## Looking through crystals that contain tantalum for a given formation energy

I used PET-OMat-S+D3(BJ) in UPET to find which of 16 crystals that contain tantalum reaches a formation energy of -1.9029 eV/atom. The tolerance was 0.0500 eV/atom, and each run covered one candidate. Below is the mean atomic mass of each candidate, known before the search.

| candidate | structure | mean atomic mass (u) |
|---|---|---|
| TaCu3Te3Se | R3m | 104.2 |
| TaSbCl8 | P2 | 58.6 |
| TaSbBr8 | P2/m | 94.2 |
| TaBiC2 | R3m | 103.5 |
| TaReS4 | Pm | 82.6 |
| TaNb2Sb3 | Cm | 122.0 |
| TaAsCl8 | P2 | 53.9 |
| TaCu3Se4 | P-43m | 85.9 |
| TaNb2P3 | Cm | 76.6 |
| TaBiBr8 | P2/m | 102.9 |
| ScTaCl8 | P2 | 51.0 |
| TaIrS4 | Pmn2_1 | 83.6 |
| TaBiCl8 | P2 | 67.4 |
| TaP2 | C2/m | 81.0 |
| TaNb3As2P2 | Cm | 83.9 |
| TaNbP2 | Imm2 | 84.0 |

For crystals that contain tantalum, earlier results link the two properties. Those with a higher mean atomic mass mostly have a higher formation energy. I picked candidates on that basis.

The first candidate is TaIrS4. Its formation energy comes out as -0.8944 eV/atom. The result is above the target. I moved to a crystal with a lower mean atomic mass, ScTaCl8 with 51.0 u. It comes out at -1.9002 eV/atom. So this is the crystal that meets -1.9029 eV/atom.